The question addressed here is the shear strain between [110] and [001] needed for the mean nearest-neighbour distance of Ge (diamond) to reach 2.4505 Å within 0.0010 Å. It is answered by r2SCAN calculations run in the unnamed code. Calculations are available only at 0, +1.2, +2.4 and +3.6 %.

A first calculation at 0 % yields 2.4573 Å.
A value that is too high at the extreme setting of the range leaves only one direction open. The search continued with +1.2 % and obtained 2.4501 Å.
This meets the target 2.4505 Å within the tolerance, and no further run is needed.